Of 10 films that contain sodium, which reaches an ionisation energy of 2.71 eV (tolerance 0.10 eV)? Each candidate is calculated in turn with PBE in SIESTA 5.4.2. Known band gap per candidate, taken from previous calculations:

```
candidate         crystal structure                     film  band gap (eV)
NaFeF3(110)                    Cmcm                   12.1 Å           0.20
CsNa2BO3(100)                  Pmmn                    8.8 Å           1.70
Na2S(110)              antifluorite                    7.0 Å           2.02
Na3Ag2Cl5(100)                 C2/m                   22.9 Å           2.41
Na3Li3Bi2(11-20)              P-6m2                    5.2 Å           0.62
Na4IrO4(001)                   I4/m                    4.8 Å           0.76
Na2MnCl4(010)                  Pbam                   18.1 Å           2.21
NaLiSi4N6(110)                    –   9 Å, Na at the surface           3.31
Na2Li8O5(111)                     –  13 Å, Na at the surface           0.61
Na2MgSn(10-10)             P6_3/mmc                    4.3 Å           0.27
```

Among films that contain sodium, those with a larger band gap have mostly had a higher ionisation energy in earlier results. The choice follows this trend.

For Na2Li8O5(111), calculated first, the result is 0.97 eV. A larger band gap should raise the result. Candidate CsNa2BO3(100) (1.70 eV) gives 3.61 eV. Since the value is above the target, Na4IrO4(001) follows, with its smaller band gap of 0.76 eV. It gives 3.30 eV. The result is too high. The next candidate is Na3Li3Bi2(11-20), with a smaller band gap of 0.62 eV. It gives 2.68 eV. The target was 2.71 eV, and this crystal meets it. Search stopped after four runs.